### Selecting crystals that contain arsenic by density

Goal: find, among 9 crystals that contain arsenic, a crystal whose density is within 0.04 g/cm³ of 5.72 g/cm³. The density of each candidate is calculated separately with r2SCAN in VASP.

Already available is the mean atomic mass of every candidate, as shown below.

| candidate | mean atomic mass (u) |
|---|---|
| Ga2In2AsP3 (Cm) | 67 |
| Al8Ga2SbAs5P4 (C2) | 49 |
| Al5In3As8 (P3m1) | 67 |
| Al2Ga3As2P3 (Imm2) | 51 |
| Al2InSbAs2 (Imm2) | 73 |
| Ba6BiAsN2 (Fm-3m) | 114 |
| Al3GaSb2As2 (Pm) | 68 |
| Al4SbAs3 (Cm) | 57 |
| BAsO4 (P3_121) | 25 |

Within crystals that contain arsenic, earlier results link a higher mean atomic mass to a higher density in most cases. Candidates are chosen with this in mind.

We start with Al3GaSb2As2: 4.34 g/cm³. Below target, so the search moves to Ba6BiAsN2, with a higher mean atomic mass (114 u), and obtains 5.73 g/cm³. This is the crystal the search was looking for.